## A target minimum direct gap in crystals of space group Pm

Which of these 14 crystals of space group Pm has a minimum direct gap of 3.89 eV, within 0.10 eV? We'll check them one by one, using PBE in GPAW. One thing to know: the crystal structures came from an earlier relaxation with LDA. Here's the mean atomic mass of each candidate. That part is known already.

| candidate | mean atomic mass (u) |
|---|---|
| MgCd2HgTe4 | 120 |
| AlInSbP | 74 |
| BaCaTi2O6 | 37 |
| CaCdSn2O4 | 57 |
| BaCaZr2O6 | 46 |
| Zn3BeCd4Te8 | 105 |
| Ta3VO10 | 54 |
| BaZr2PbO6 | 62 |
| Zn3BeCd4S8 | 57 |
| Si5GeN8 | 23 |
| Zn3BeCd4O8 | 49 |
| AlInAsP | 62 |
| GaIn5P6 | 69 |
| Zn3BeCd4Se8 | 80 |

Here is a useful trend. Among crystals of space group Pm, when the mean atomic mass is higher, the minimum direct gap is mostly smaller. Earlier results show this. We follow it.

Let's begin with CaCdSn2O4. We get 1.43 eV. That's below the target. We go for a lower mean atomic mass: Si5GeN8, with 23 u. Result: 4.38 eV. From the last two points, a straight line gives a mean atomic mass of roughly 29 u. BaCaTi2O6 is closest among the rest, at 37 u. We get 2.29 eV. Here is where the search stands after three runs. Going by the results and the rule that guided us, the crystal we want should have a mean atomic mass between 23 u and 37 u. No candidate left to try sits in that window. The closest result was for Si5GeN8, with 4.38 eV.